There are 9 crystals of space group R-3m that contain nickel to choose from. We want an elastic constant C11 of 252 GPa, with a tolerance of 9 GPa. MACE computes one candidate at a time with MACE-MPA-0.

From earlier calculations we have the following formation energies.

| candidate | formation energy (eV/atom) |
|---|---|
| HfNiSi4 | -0.34 |
| TiNiSi4 | -0.34 |
| ZrNiSi4 | -0.38 |
| FeNiSi4 | -0.35 |
| NiCu4 | 0.00 |
| Ta2Al3Ni | -0.45 |
| Al2NiB6 | 0.03 |
| Co2NiRh | 0.08 |
| MgMn2GaNi4 | -0.21 |

Earlier results for crystals of space group R-3m that contain nickel show a pattern. Those with a higher formation energy mostly have a higher elastic constant C11. This guides the choice. The first calculation is for HfNiSi4. It yields 159 GPa. This is too low. So a crystal with a higher formation energy comes next. That is MgMn2GaNi4, with a formation energy of -0.21 eV/atom. It gives 254 GPa. The result meets 252 GPa. So this crystal is the answer.